The task is to find, among 9 crystals of three elements, a crystal whose maximum zone-centre phonon frequency without LO shift is 151 cm⁻¹ to within 20 cm⁻¹. Each candidate is calculated separately using VASP 6.6.1 with MS2. The table below gives the mean nearest-neighbour distance of each candidate, as known from earlier calculations.

```
candidate	structure	mean nearest-neighbour distance (Å)
MgGeN2	P3m1	1.89
Li2HfN2	P-3m1	2.09
ZrHfO4	P-4m2	2.06
V2RuRe	Heusler	2.59
Rb2PtC2	P-3m1	2.17
Ag4Br3Cl	Pm-3m	2.85
In2SbP	P-4m2	2.65
ScInN2	P4/mmm	2.29
GeSnO4	Cmmm	1.94
```

Earlier results for crystals of three elements show that those with a larger mean nearest-neighbour distance mostly have a lower maximum zone-centre phonon frequency without LO shift, and I used this to guide my choice.

1. Starting with In2SbP, I get 283 cm⁻¹ for the maximum zone-centre phonon frequency without LO shift.
2. Above target, so the next candidate is Ag4Br3Cl, with a larger mean nearest-neighbour distance of 2.85 Å. It gives 140 cm⁻¹.

This crystal meets the target of 151 cm⁻¹, and I stopped the search here.